Calculations with LDA in CP2K were used to find the biaxial strain in the (010) plane at which MgTiGeO5 (Amm2) has a minimum direct gap of 2.74 eV, within 0.01 eV. Before these calculations, the structures were relaxed with PBEsol. The settings at which runs are possible are limited to -1.2, 0, +1.2 and +2.4 %.

The first run, at −1.2 %, gave 2.85 eV. Since the first run already used an extreme setting and its value came out too high, the search could only continue in one direction. The next run was made at 0 %, which gave 2.84 eV. The step brought the value closer, but not close enough, so +1.2 % was tried next, further in the same direction. It gave 2.80 eV. The last two runs, joined by a straight line, reach the target at about +3.0 %. The run at +2.4 %, the nearest available setting, gave 2.74 eV. With this result the target of 2.74 eV is reached within the tolerance, and the search was ended after four runs.